In this example we want to find the biaxial strain in the (001) plane at which the maximum zone-centre phonon frequency without LO shift of Th3Al2 (P4/mbm) comes to 284 cm⁻¹, within 2 cm⁻¹. We answer this with calculations using r2SCAN in the unnamed code. Only -1.5, 0, +1.5 and +3 % are available as settings for the runs, and any answer must be chosen from among them.

To get started, we calculate at -1.5 % and obtain 319 cm⁻¹.
Since the first run sat at the edge of the available settings and its value was too high, all remaining candidates lie on one side. Of these, +1.5 % comes next, and it gives 300 cm⁻¹.
The last two runs define a straight line that crosses the target at around +4.0 %. At +3 %, the closest setting to that, the result is 284 cm⁻¹.
This is close enough to 284 cm⁻¹ to count as a match, so no further runs are needed. In total we made three runs.